# The pressure at which SrHf2SnO6 (P4/mmm) reaches a set lattice parameter c

The task is to find the pressure at which the lattice parameter c of SrHf2SnO6 (P4/mmm) reaches 8.1045 Å, within 0.0040 Å. Calculations with PET-OMAD-S in UPET answer this. Calculations are available only at 0, 2, 4 and 6 GPa.

The first run is at 0 GPa. It gives 8.1923 Å. A result that is too high calls for a change of setting. The change is chosen because pressure usually shortens the lattice parameters. 2 GPa is taken next. It yields 8.1612 Å. A linear estimate from the last two runs puts the target near 5.6 GPa. The closest setting that can be used is 6 GPa. The run there gives 8.1039 Å. The result matches the target of 8.1045 Å within the tolerance. No further run is needed.

For reference, the following table gives every run in the order in which it was made.

| pressure (GPa) | c (Å) |
|---|---|
| 0 | 8.1923 |
| 2 | 8.1612 |
| 6 | 8.1039 |